### Searching among crystals of the NiAs type for a wanted lattice parameter a

The goal is to find which of 8 crystals of the NiAs type has a lattice parameter a of 3.543 Å, within 0.030 Å. The lattice parameter a is calculated with PBE+D3(BJ) in CP2K 2026.2, one candidate at a time.

For all candidates, the mean atomic mass is already available. The following table lists it.

```
candidate  mean atomic mass (u)
BiSb                     165.37
CdS                       72.23
InN                       64.41
AlP                       28.98
CuSn                      91.13
AuSn                     157.84
ZnS                       48.72
CaSi                      34.08
```

Among crystals of the NiAs type, a higher mean atomic mass mostly goes with a larger lattice parameter a. This is known from earlier results. It helps us choose the next candidate.

I started with CuSn. The calculation gives 4.172 Å.

This is too high. The next choice is AlP, which has a lower mean atomic mass of 28.98 u. Its result is 3.553 Å.

The target of 3.543 Å is met within the tolerance. The search over crystals took two runs.